The question is at which pressure the mean nearest-neighbour distance of ZrNbPb2O6 (P4/mmm) reaches 2.1838 Å, within 0.0030 Å. I answered it with PBEsol calculations in VASP. Only the following settings are available for the runs: 0, 4, 8 and 12 GPa.

A first calculation at 0 GPa comes out at 2.1907 Å. At this point the result is too high. The physics helps here: pressure usually brings the atoms closer together. So 8 GPa is the sensible next step, and it returns 2.1628 Å. The target now lies between the results at 0 GPa and 8 GPa, so the next run is at 4 GPa, in between. It gives 2.1761 Å. No setting hits the target. The neighbouring settings 0 GPa and 4 GPa give results on either side of 2.1838 Å, but neither is within the tolerance. The closer one is 0 GPa, with 2.1907 Å. A straight line between the two results reaches 2.1838 Å at about 1.9 GPa.